Calculations with PET-OMat-S in UPET were run on 14 crystals of space group P3m1 that contain sulfur, one at a time, to find one whose bulk modulus reached 41 GPa within 1 GPa.

For each candidate the volume per atom had been calculated before. The table gives these values.

```
candidate   volume per atom (Å³)
ZnHg2Te2S                  31.19
Zn3TeS2                    23.18
MgCdHgS3                   25.36
MgZn2CdS4                  22.37
Hg8Te3Se4S                 32.60
Hg6Te3Se2S                 33.20
Zn4TeSeS2                  23.31
Mg3Cu3SeS5                 20.93
Zn2HgSeS2                  23.50
Mg4TeSeS2                  26.59
Cd2HgS3                    26.42
Hg6Se5S                    30.19
Zn2SeS                     21.90
Zn3BeSeS3                  19.59
```

Among crystals of space group P3m1 that contain sulfur, a larger volume per atom had mostly gone with a lower bulk modulus in earlier results. The search was steered by this.

A first calculation on Zn3TeS2 gave a bulk modulus of 56 GPa. Result too high. Moved to a larger volume per atom with Hg6Se5S (30.19 Å³): 42 GPa. That matched the target of 41 GPa within the tolerance, and the search among crystals stopped here.